# Biaxial strain in the (11-20) plane required for a target strain normal to the plane in SiGe (wurtzite)

Sought: the biaxial strain in the (11-20) plane that gives SiGe (wurtzite) a strain normal to the plane of −1.16 % ± 0.10 %. Method: PET-OMAD-S. Program: UPET 0.3.1. Calculations are available only at -2.4, -1.2, +1.2 and +2.4 %.

The first run, at −1.2 %, gives 0.80 %. The result is too high. The next setting, +2.4 %, was taken on the side indicated by the fact that a crystal that is stretched in a plane usually gets thinner across it. It gave −1.14 %. This is within the tolerance of the target, and the search ends.